How biaxial strain in the (100) plane controls the mean nearest-neighbour distance of TaW3O8 (Pmmm)

At what biaxial strain in the (100) plane does the mean nearest-neighbour distance of TaW3O8 (Pmmm) reach 1.9892 Å, within 0.0010 Å? Calculations with PBE in VASP answer this. We may pick from -2.25, -1.5, -0.75 and 0 %. No other setting can be run.

Run one is at 0 %. It yields 2.0001 Å. Here the result is too high. It is known that stretching a crystal usually moves its atoms apart. Following this, we try −0.75 %. It yields 1.9893 Å. This is within the tolerance. The search ends.